For AlH3 (R-3c), the pressure is sought at which the phonon-limited hole mobility at 300 K equals 61.23 cm²/(V s) to within 9.00 cm²/(V s). The runs use PBEsol in Quantum ESPRESSO. Mobilities combine HSE06 bands (VASP) with GGA electron–phonon couplings (Quantum ESPRESSO). Calculations can be done at 5, 10, 15 and 20 GPa and at no other setting.

The search begins at 20 GPa, with a result of 233.33 cm²/(V s).

A value that is too high at the outermost setting leaves a single direction open. The search therefore continues with 10 GPa and obtains 132.44 cm²/(V s).

A straight line through the two latest results crosses the target near 2.9 GPa. The closest available setting is 5 GPa, and it yields 63.04 cm²/(V s).

With this value the target of 61.23 cm²/(V s) is met, and no further run is needed.